**ZnPbTeS (P4/mmm): pressure required for a given volume per atom**

For ZnPbTeS (P4/mmm), the volume per atom is to be brought to 24.35 Å³, within 0.03 Å³, by choice of pressure. Each run is a calculation with PBEsol in VASP. The calculations are restricted to the settings 0, 0.5, 1 and 1.5 GPa.

Starting at 0 GPa gives 24.78 Å³.

The last result is too high, and pressure lowers the volume per atom. Accordingly, 1 GPa is tried next. It yields 24.35 Å³.

This meets the target 24.35 Å³ within the tolerance. The search ends, having taken two runs.